At which biaxial strain in the (100) plane does the mean nearest-neighbour distance of ZrGeO4 (I4_1/a) come to 1.837 Å, within 0.001 Å? Runs with r2SCAN in the unnamed code were made to find out. Runs were possible only at the following settings: -1.6, -0.8, 0, +0.8 and +1.6 %.

The run at 0 % came first and gave 1.833 Å. The next setting, +1.6 %, was chosen on the side indicated by the fact that stretching a crystal usually moves its atoms apart, as the value so far was too low. It gave 1.837 Å. With 1.837 Å at +1.6 %, the target was reached. In all, two runs were made.